## Looking through nitrogen-doped crystals for a target substitution energy

To find, among 10 nitrogen-doped crystals, the one with a substitution energy of 5.3 eV, within 0.2 eV, I calculated the candidates one by one using LDA in the unnamed plane-wave code.

Each candidate's distance to the site's neighbours was already available from earlier calculations, and the table below lists them.

\begin{tabular}{lrrr}
\hline
candidate & crystal structure & defect & mean distance to neighbours (Å) \\
\hline
Cs2RbTaO8 & I-42m & N-doped, cell of 24 atoms & 1.36 \\
CsAg4Se3 & P4/mmm & N-doped, cell of 32 atoms & 2.11 \\
LiNbO2 & P6\_3/mmc & N-doped, cell of 32 atoms & 2.07 \\
Ga3BSbP3 & Pmm2 & N-doped, cell of 32 atoms & 1.77 \\
LaYO3 & P-3m1 & N-doped, cell of 30 atoms & 2.26 \\
Ba2IrO4 & I4/mmm & N-doped, cell of 35 atoms & 1.88 \\
SiC & wurtzite & N-doped, cell of 36 atoms & 1.89 \\
ZrGeO4 & F222 & N-doped, +1.5\% biaxial strain in the (110) plane, cell of 30 atoms & 2.00 \\
ZrTi2Pb3O9 & Cm & N-doped, cell of 30 atoms & 2.12 \\
SiO2 & P4\_2/mnm & N-doped, cell of 24 atoms & 1.79 \\
\hline
\end{tabular}

Among nitrogen-doped crystals, a larger distance to the site's neighbours has mostly gone with a higher substitution energy in earlier results, which helped decide which candidate to try.

1. For N-doped SiC, the first one I calculated, the result was -0.2 eV.
2. Being too low, the result pointed to a crystal with a larger distance to the site's neighbours. That was N-doped LaYO3, at 2.26 Å, with a result of 5.9 eV.
3. On a straight line through the previous two points the target falls at a distance to the site's neighbours of about 2.22 Å. Taking the nearest candidate left, N-doped ZrTi2Pb3O9 (2.12 Å), gave 5.2 eV.

That makes this crystal the one being looked for, and the search stops here.